The pressure at which the volume per atom of ZrHfO4 (P4/mmm) reaches 10.326 Å³, within 0.030 Å³, was sought by calculations at the PBEsol level with VASP. For this search, computations are limited to the settings 0, 5, 10 and 15 GPa.

A first calculation was made at 0 GPa, yielding 10.692 Å³. A value that is too high has been obtained up to this point. Since pressure lowers the volume per atom, the setting 5 GPa is selected next, and the result is 10.498 Å³.

According to a straight line through the last two runs, the target lies at about 9.4 GPa. The closest setting available, 10 GPa, gave 10.321 Å³. The tolerance is met, and the search is concluded with three runs in total.